Among 9 crystals that contain silicon, the aim was to find one with a density of 11.3 g/cm³ within 0.2 g/cm³. The density was calculated for one candidate at a time with SevenNet-0 in SevenNet. The search was guided by the known mean atomic mass of each candidate, given in the table below.

<table>
<tr><th>candidate</th><th>structure</th><th>mean atomic mass (u)</th></tr>
<tr><td>Si5Ge</td><td>Pmma</td><td>36</td></tr>
<tr><td>ZrNbSi4</td><td>P2/c</td><td>49</td></tr>
<tr><td>GaSi</td><td>I-4m2</td><td>49</td></tr>
<tr><td>Si5Ge2PbC4</td><td>P3m1</td><td>45</td></tr>
<tr><td>Zr3Cu4Si2</td><td>P-62m</td><td>65</td></tr>
<tr><td>VNiPt2Si2</td><td>Pmc2_1</td><td>93</td></tr>
<tr><td>Zr2HfSi3O12</td><td>P2</td><td>35</td></tr>
<tr><td>HfVSi2Ge2</td><td>F222</td><td>72</td></tr>
<tr><td>Si5Ge3</td><td>Amm2</td><td>45</td></tr>
</table>

Candidates were selected using the trend found earlier for crystals that contain silicon: a higher mean atomic mass mostly came with a higher density. Starting with Si5Ge, we obtained 2.8 g/cm³. As the last result was too low, the search moved to a higher mean atomic mass and took VNiPt2Si2 (93 u), giving 11.2 g/cm³. With this result, the crystal that was looked for had been found.